For Na2CO3 (C2/m), the biaxial strain in the (010) plane is varied until the band gap is 5.614 eV within 0.020 eV. All runs use HSE06@PBE in GPAW 26.7.0. The structures used here were relaxed with PBE in advance. The settings open to calculation are 0, +1, +2 and +3 %, and no others.

A first run at 0 % yields 5.670 eV. The result of the first run, made at an end of the range, is too high. Only settings on one side are left, and +1 % comes next, giving 5.579 eV. Between the neighbouring settings 0 % and +1 % the result passes 5.614 eV without either coming within the tolerance. The nearest result is 5.579 eV, for +1 %. A straight line between the two gives the target at about +0.6 %.